Matching the mean nearest-neighbour distance of SiGe5 (P3m1) to a goal through the biaxial strain in the (11-20) plane

The question here is at which biaxial strain in the (11-20) plane the mean nearest-neighbour distance of SiGe5 (P3m1) reaches 2.447 Å, within 0.001 Å. We answer it with PET-OMAD-S calculations in UPET 0.3.1. The available settings are limited to 0, +0.75, +1.5 and +2.25 %.

Starting at 0 %, the result is 2.424 Å. Our current value is too low, and stretching a crystal usually moves its atoms apart. The search therefore moves to +0.75 %, which gives 2.432 Å.

A straight line through the last two runs reaches the target at about +2.16 %. The nearest setting available is +2.25 %, which gives 2.447 Å. That is within the tolerance, so the search ends here.